Among 13 crystals that contain iron, we look for one whose volume per atom comes to 9.0 Å³, allowing 0.7 Å³ either way. We calculate the volume per atom with PBE in VASP, one crystal at a time. The table below lists the mean atomic mass of each candidate, which is already known:

```
candidate	mean atomic mass (u)
NdFe6Si6 (P6/mmm)	49.83
FeAgPt2 (P4/mmm)	138.47
V9FeC6 (I4/m)	36.65
Be3Fe20C6 (Fm-3m)	41.93
LaTiFe2O6 (P3m1)	39.45
Fe12As3P4 (P-6)	53.62
Ca5Fe2Sb6 (Pbam)	80.20
Nb7Fe6C8 (P6/m)	51.50
BaFeGe (Pnma)	88.60
Fe4Ni2Ge5 (C2/m)	63.99
Tb2Zn2Fe5 (R-3m)	80.87
FeCoP (Pnma)	48.58
ZrFeO3 (R3c)	39.01
```

When we choose among the candidates, a pattern from earlier results helps. In crystals that contain iron, those with a higher mean atomic mass mostly also have a larger volume per atom.

1. The first candidate is LaTiFe2O6. Its volume per atom comes out as 11.7 Å³.
2. The result is above the target. Moving to a lower mean atomic mass leads to V9FeC6, whose mean atomic mass is 36.65 u. The calculation gives 9.3 Å³.

This matches the target of 9.0 Å³, so this crystal is the one we were looking for. The search took two runs.